Using SevenNet-l3i5 in SevenNet 0.13.0, we calculate the density of 9 crystals that contain silicon one at a time until one comes to 7.5 g/cm³, within 0.1 g/cm³.

The mean atomic mass is already known for every candidate and is listed below.

```
candidate	structure	mean atomic mass (u)
Fe3Rh3SiGe2	P-6	72.18
MoSiGe	P4/mmm	65.55
TiCr2Si6	C222	35.60
MoSi2C3	P3m1	31.36
BaSiO3	cubic perovskite	42.68
HfSi3O8	P2/m	32.56
LaFe2Si2	I4/mmm	61.35
ZrTi3Si2Ge2	Pm	54.53
CoPtRuSi6	Imm2	58.18
```

For crystals that contain silicon, previous results suggest that the density is mostly higher where the mean atomic mass is higher. The choice is guided by this.

For the first candidate, ZrTi3Si2Ge2, the calculation gives 5.5 g/cm³. That is too low, so next we take a crystal with a higher mean atomic mass: Fe3Rh3SiGe2, whose mean atomic mass is 72.18 u. It gives 8.4 g/cm³. From a straight line through the last two results, the target should lie at a mean atomic mass of about 66.70 u. Among the remaining crystals, MoSiGe is closest with 65.55 u. Its result is 7.5 g/cm³. This is the crystal we were looking for, and the search ends here.